Calculations with EAM in LAMMPS 22 Jul 2025 were run on 10 crystals of space group P-6m2, one at a time, to find one whose Young's modulus reached 152 GPa within 3 GPa. Earlier calculations had given the mean nearest-neighbour distance for every candidate. These values are listed below.

```
candidate  mean nearest-neighbour distance (Å)
Co6NiAg                                   2.53
Co2NiPd                                   2.51
Co2NiCu                                   2.50
CoCu2Ag                                   2.57
Co3Pd                                     2.52
FePt9                                     2.68
AlAg                                      2.86
Fe3Pd                                     2.57
Co5Cu3                                    2.51
Co3Ag                                     2.52
```

Earlier results for crystals of space group P-6m2 showed that those with a larger mean nearest-neighbour distance mostly had a lower Young's modulus. This guided the choice of candidates. A first calculation on Fe3Pd gave a Young's modulus of 110 GPa. Too low, so a crystal with a smaller mean nearest-neighbour distance was taken next: Co2NiCu (mean nearest-neighbour distance 2.50 Å). It gave 174 GPa. To bring the value down toward the target, a larger mean nearest-neighbour distance was tried: Co6NiAg, at 2.53 Å, which gave 148 GPa. Since the value was too low, the next candidate needed a smaller mean nearest-neighbour distance. Co3Pd, at 2.52 Å, was run and gave 154 GPa. The value fell within the tolerance, so the search ended with this crystal.